I looked for the pressure at which the density of BaSnO3 (R-3) comes to 6.345 g/cm³, within 0.060 g/cm³, using PET-OMat-S in UPET 0.3.1. Settings other than 0, 5, 10 and 20 GPa cannot be run.

The first setting is 0 GPa. The result is 6.000 g/cm³.
The value so far is too low. Since pressure raises the density, the next run was 10 GPa, which gave 6.639 g/cm³.
A linear estimate through the last two runs gives about 5.4 GPa. 5 GPa is the nearest setting there, with 6.326 g/cm³.
This meets the target of 6.345 g/cm³ within the tolerance, and the search stops after three runs.

The table lists every run from the steps above, in order.

<table>
<tr><th>pressure (GPa)</th><th>density (g/cm³)</th></tr>
<tr><td>0</td><td>6.000</td></tr>
<tr><td>10</td><td>6.639</td></tr>
<tr><td>5</td><td>6.326</td></tr>
</table>